Tuning the in-plane stress of FeSi (P2_13) by biaxial strain in the (111) plane

The question is which biaxial strain in the (111) plane brings the in-plane stress of FeSi (P2_13) to 5.383 GPa, within 1.000 GPa. Each run uses r2SCAN in GPAW 26.7.0. Only the settings -2, -1, +1 and +2 % are available for runs.

The search starts at −1 % and gets −5.570 GPa. It is known that more stretching needs more tensile stress. With the current value too low, the next setting is +1 %, giving 5.058 GPa. That is close enough to 5.383 GPa, within tolerance, so no further run is made.